To establish the strain along [001] under uniaxial stress that gives Sc3Al2InN6 (C2) a mean nearest-neighbour distance of 2.106 Å, within 0.001 Å, a series of PBEsol calculations is run in VASP. Calculations are available only at -3, -2, -1 and 0 %.

The first run, at -3 %, gives 2.098 Å. Stretching a crystal usually moves its atoms apart, as is known. As the value so far is too low, the search continues with -1 %, which produces 2.113 Å. The last two results, joined by a straight line, point to about -1.9 %. The nearest available setting is used, at -2 %, and gives 2.106 Å. This lies within the tolerance, and no further runs are required.